# Finding a crystal with a given electron affinity among films with (010) faces that contain sulfur

This section searches 11 films with (010) faces that contain sulfur for one with an electron affinity of 3.252 eV, to within 0.060 eV. Candidates are calculated one at a time with r2SCAN in VASP. Earlier calculations give the band gap for each candidate, as shown in the following table.

| candidate | crystal structure | film | band gap (eV) |
|---|---|---|---|
| Cd3Se2S(010) | Cmc2_1 | 7.4 Å | 1.825 |
| Pb4Te2SeS(010) | C2/m | 6.6 Å | 0.191 |
| Sn2Pb3S5(010) | C2/m | 11.7 Å | 1.508 |
| BaCSNCl(010) | P2_1/m | 7.0 Å | 4.312 |
| MgCd2S3(010) | Imm2 | 6.1 Å | 2.654 |
| Ag2SO4(010) | Fddd | 8.5 Å | 1.727 |
| PbSO3(010) | P2_1/m | 10.6 Å | 3.527 |
| Li3AlGa2Se3S3(010) | Cm | 5.5 Å | 2.059 |
| CuAgS(010) | Cmcm | 6.7 Å | 0.773 |
| BiSI(010) | Pnma | 8.4 Å | 2.421 |
| InAgS2(010) | Pna2_1 | 4.1 Å | 2.345 |

For films with (010) faces that contain sulfur, it is known from earlier results that the band gap and the electron affinity mostly move in opposite directions: those with a larger band gap tend to have a smaller electron affinity. This served as a guide in choosing.

1. As a starting point, CuAgS(010) is calculated, giving an electron affinity of 4.275 eV.
2. This is too high, so a crystal with a larger band gap is tried next: Li3AlGa2Se3S3(010), whose band gap is 2.059 eV. It gives 3.235 eV.

Since this lies within the tolerance, the crystal in question is the one sought, and the search stops after two runs.